# Tuning the volume per atom of InAg6Sn (Pmm2) by varying the biaxial strain in the (100) plane

A value of the biaxial strain in the (100) plane is looked for at which the volume per atom of InAg6Sn (Pmm2) lies within 0.010 Å³ of 20.273 Å³. The calculations are done in the chgnet package with CHGNet 0.3.0. The choice of settings is limited, since a run can be set up only at 0, +0.5, +1 and +1.5 %.

A value of 20.151 Å³ is found in the first run, which is made at 0 %.

A value that is too low has been obtained. As stretching a crystal usually gives it more volume, the next run is made at +0.5 %. This run yields 20.196 Å³.

A linear estimate from the last two runs puts the target at about +1.36 %. Since the nearest setting that can be used is +1.5 %, the next run is made there. It gives 20.303 Å³.

From the last two runs, a straight line gives about +1.22 % for the target. The closest available setting, +1 %, is chosen, and 20.234 Å³ is found.

Settings +1 % and +1.5 % are neighbours, and their results enclose the target, 20.273 Å³. Neither of them is close enough, so the search ends without a match. The best result, 20.303 Å³, is given by +1.5 %. By linear interpolation, the target would be reached at about +1.28 %.